# Biaxial strain in the (110) plane required for a target in-plane stress in Sr3HfTiO7 (I4mm)

The biaxial strain in the (110) plane at which the in-plane stress of Sr3HfTiO7 (I4mm) reaches 3.082 GPa, within 0.600 GPa, is sought by calculations with r2SCAN in VASP. Calculations can be carried out at -2, -1, +1 and +2 % and at no other settings.

A value of -3.075 GPa results from the initial run at -1 %.

The value obtained so far is too low. Since more stretching needs more tensile stress, +2 % was run next, and 5.380 GPa was obtained.

A straight line through the last two runs reaches the target at about +1.2 %. The nearest available setting, +1 %, gives 2.808 GPa.

The result is close enough to 3.082 GPa, so the search is ended. In total, three runs were made.